At which biaxial strain in the (0001) plane does the strain normal to the plane of Sn3Se2S4 (P-3m1) reach −0.729 %, within 0.060 %? We answer this with MACE-MPA-0+D3(BJ) calculations in MACE. The choice is restricted to the settings -1.5, -0.75, +0.75 and +1.5 %, since runs are possible at these values only.

At −0.75 %, the starting point, the result is 0.307 %.

It is well established that a crystal that is stretched in a plane usually gets thinner across it. With the current value too high, the sensible next choice is +1.5 %, and it yields −0.707 %. This is close enough to the target of −0.729 %, within the tolerance, and the search ends after two runs.